We look for the biaxial strain in the (0001) plane at which the volume per atom of TaNbCo4 (P-6m2) reaches 12.68 Å³ within 0.03 Å³, and answer this with PBE calculations in VASP. Only the settings -1.6, -0.8, 0, +0.8 and +1.6 % are open to calculation.

We start at +0.8 % and obtain 12.80 Å³.

So far the result is too high, and stretching a crystal usually gives it more volume. The search therefore continues with -0.8 % and obtains 12.55 Å³.

Drawing a straight line through the last two results, we expect the target at about +0.03 %. The nearest setting, 0 %, yields 12.67 Å³.

The value falls within the tolerance, and the search concludes here.